A search of films that contain antimony for a given ionisation energy

Given 15 films that contain antimony, we look for one whose ionisation energy equals 5.419 eV within 0.040 eV, calculating candidates one by one with HSE06 in VASP. The crystal structures were relaxed beforehand with PBE. Values of band gap for the candidates, known from earlier calculations, are given in the table.

| candidate | crystal structure | film | band gap (eV) |
|---|---|---|---|
| In2SbN(110) | – | 9 Å, N at the surface | 0.2 |
| BiSbSe3(100) | Pnma | 17.4 Å | 1.5 |
| Ca2Zn3SnSb4(10-11) | – | 14 Å, Sn at the surface | 0.9 |
| AlInBiSb(11-20) | R3m | 6.9 Å | 0.5 |
| Ga3Sb2As(100) | Imm2 | 8.6 Å | 1.4 |
| AlGaSbP(11-20) | P3m1 | 8.3 Å | 1.9 |
| InSb(110) | zinc blende | 9.4 Å | 1.3 |
| Al4InSb5(100) | Imm2 | 8.9 Å | 1.4 |
| Al3SbAs2(100) | I-4m2 | 4.2 Å | 2.1 |
| Ga3SbP2(010) | Imm2 | 6.1 Å | 0.2 |
| BSb(110) | – | 8 Å, Sb at the surface | 1.0 |
| SrSb2O6(11-20) | P-31m | 10.7 Å | 3.6 |
| Ga3SbAs2(100) | I-4m2 | 8.4 Å | 1.3 |
| ZnSnSb2(110) | I-42d | 9.0 Å | 0.6 |
| In3SbP2(11-20) | P3m1 | 6.6 Å | 1.1 |

The choice is guided by a trend seen in earlier results for films that contain antimony: a larger band gap mostly comes with a higher ionisation energy.

We begin with BSb(110) and obtain 5.237 eV. This is too low, so a crystal with a larger band gap is tried next: In3SbP2(11-20), whose band gap is 1.1 eV. It gives 5.403 eV. The result meets the target of 5.419 eV, so this is the crystal that was looked for.